# Search among crystals of the WC type for a wanted maximum zone-centre phonon frequency without LO shift

This search went through 13 crystals of the WC type to find one with a maximum zone-centre phonon frequency without LO shift of 340.0 cm⁻¹, within 10.0 cm⁻¹, with the maximum zone-centre phonon frequency without LO shift obtained for each candidate in turn from r2SCAN calculations in VASP. Earlier calculations had given the volume per atom for every candidate. The values were as follows.

| candidate | volume per atom (Å³) |
|---|---|
| TiSe | 17.1 |
| ZrSe | 20.1 |
| TiC | 10.8 |
| NiAg | 13.9 |
| ZrAl | 20.0 |
| RuMo | 14.6 |
| TaAl | 17.0 |
| TaP | 15.8 |
| NbC | 11.6 |
| WN | 10.2 |
| HfSe | 19.2 |
| NbAl | 17.2 |
| TiS | 14.9 |

Among crystals of the WC type, earlier results indicated that the maximum zone-centre phonon frequency without LO shift was mostly lower where the volume per atom was larger. The search was guided by this.

TiS was taken first, and its maximum zone-centre phonon frequency without LO shift came out at 377.1 cm⁻¹. Because the last result was too high, TaP, with a larger volume per atom of 15.8 Å³, was calculated next and gave 366.4 cm⁻¹. A linear estimate from the last two results placed the target near a volume per atom of 18.0 Å³. The closest remaining candidate was NbAl (17.2 Å³), which gave 341.7 cm⁻¹. This was the crystal in question, found after three runs.